The goal is a lattice parameter c of 6.0892 Å for VMnSbAs (P3m1), within 0.0050 Å. The setting varied is the pressure. Calculations use PET-OMat-S in UPET. The available settings are limited to 0, 2, 4 and 6 GPa.

At 0 GPa, the first run gives 5.9833 Å.

An extreme setting was used first. Its result is too low. This leaves the settings on one side only. The workflow selects 4 GPa from them and obtains 6.0192 Å.

The last step went in the right direction but not far enough. The next run goes further, to 6 GPa. It gives 6.0892 Å.

The result is close enough to the target. The search finishes after three runs.

The following table summarizes every run. Rows follow the order in which the runs were made.

| pressure (GPa) | c (Å) |
|---|---|
| 0 | 5.9833 |
| 4 | 6.0192 |
| 6 | 6.0892 |